**Selecting a crystal with a set band gap from crystals that contain fluorine**

Goal: a band gap of 1.20 eV, within 0.10 eV, among 8 crystals that contain fluorine. One candidate per run, calculated with PBE+D3(BJ) in VASP 6.6.1.

From earlier calculations, the candidates have the following values of formation energy:

| candidate | formation energy (eV/atom) |
|---|---|
| BiF3 (P6_3/mmc) | -2.45 |
| LiBiNF (R3m) | -1.03 |
| SbI3Cl7F (P1) | -0.77 |
| ZnPbF6 (P4/mmm) | -1.85 |
| CuAuO4F2 (C2) | -0.48 |
| BaBiS2F (P4/nmm) | -1.89 |
| Sc2Br3F3 (R3) | -2.86 |
| Na4SrSe2F2 (P4/mmm) | -1.77 |

In earlier results on crystals that contain fluorine, formation energies and band gaps mostly move in opposite directions, a higher formation energy going with a smaller band gap. The search relies on this.

The first candidate is LiBiNF, with a band gap of 1.45 eV.

The result lies above the target, so the search moves to a higher formation energy. SbI3Cl7F, at -0.77 eV/atom, gives 1.18 eV.

This crystal is the one sought, and the search ends.